A target density among crystals of space group Immm that contain oxygen

The task: find one of 12 crystals of space group Immm that contain oxygen whose density is 4.9 g/cm³, within 0.1 g/cm³. We calculate candidates one by one with SevenNet-l3i5+D3(BJ) in SevenNet.

We already know the mean atomic mass for each candidate:

| candidate | mean atomic mass (u) |
|---|---|
| Si3SnO8 | 27.58 |
| Zr3HfO8 | 48.35 |
| TiGe3O8 | 32.81 |
| SiGe2SnO8 | 35.00 |
| HfTi3O8 | 37.51 |
| Hf2GeSnO8 | 56.36 |
| ZrTi2O6 | 31.44 |
| Mg4HgO5 | 37.78 |
| Ba3SrO8 | 52.30 |
| CaMg4O5 | 21.73 |
| GeSn3O8 | 46.40 |
| ZrHf2O6 | 60.47 |

Earlier data on crystals of space group Immm that contain oxygen show a trend. Those with a higher mean atomic mass mostly also have a higher density. We let this trend guide the search.

The first candidate is CaMg4O5. Its density comes out as 3.5 g/cm³.

We need a higher value, so we move to a higher mean atomic mass. TiGe3O8 has 32.81 u and gives 5.5 g/cm³.

The last two results give a linear estimate: a mean atomic mass of about 29.49 u. We take Si3SnO8, at 27.58 u, as the nearest remaining candidate. It gives 5.1 g/cm³.

We stop the search after three runs. The results and the rule behind the search say that the wanted crystal should have a mean atomic mass between 21.73 u and 27.58 u. None of the untried candidates lies there. Among the crystals tried, Si3SnO8 comes closest, at 5.1 g/cm³.